For Bi2Te3 (R-3m), we search for the biaxial strain in the (0001) plane that yields an in-plane stress of -1.327 GPa within 0.100 GPa, running PBE+D3(BJ) calculations in VASP. We restrict the runs to -2, -1, +1 and +2 %, and no intermediate settings are computed.

The first run, at +1 %, gives 0.611 GPa. The current result is too high, and more stretching needs more tensile stress. The next run therefore uses -2 % and yields -1.337 GPa. This is within the tolerance of the target value, so the search ends. Between the runs, an interpolation places the exact value of -1.327 GPa at about -1.98 %.